The target is a mean nearest-neighbour distance of 2.080 Å for Ba2SrTi3O9 (Pmm2), within 0.001 Å. The setting to vary is the strain along [010] under uniaxial stress. Each run uses PBE in the unnamed code. The available settings are -1, 0, +1 and +2 %. No others can be used.

The first run is at 0 %. It gives 2.075 Å.

The value so far is too low. We know that stretching a crystal usually moves its atoms apart. The next setting is therefore +1 %. It gives 2.080 Å.

This matches the target of 2.080 Å within the tolerance. The search ends after two runs.